### The pressure that brings CuSbF4 (Cmmm) to a chosen mean nearest-neighbour distance

This search looks for the pressure that gives CuSbF4 (Cmmm) a mean nearest-neighbour distance of 2.068 Å, within 0.003 Å. Each run is a calculation with PW91 in SIESTA. Runs were possible at a fixed set of values, namely 0, 2, 4, 6 and 8 GPa.

A first run at 0 GPa returns 2.142 Å. The result is too high. Basic physics says that pressure usually brings the atoms closer together. This makes 4 GPa the sensible next setting. It returns 2.093 Å. By a linear estimate, the target lies near 6.0 GPa. The next run uses the closest setting, 6 GPa. It returns 2.074 Å. The change went the right way without arriving. So the next run moves on to 8 GPa. It returns 2.058 Å. The search ends without a match. Settings 6 GPa and 8 GPa are neighbours, and the target of 2.068 Å lies between their results. Neither result is within the tolerance, though. The closer of the two is 6 GPa, at 2.074 Å. A straight line between them would reach the target at about 6.7 GPa.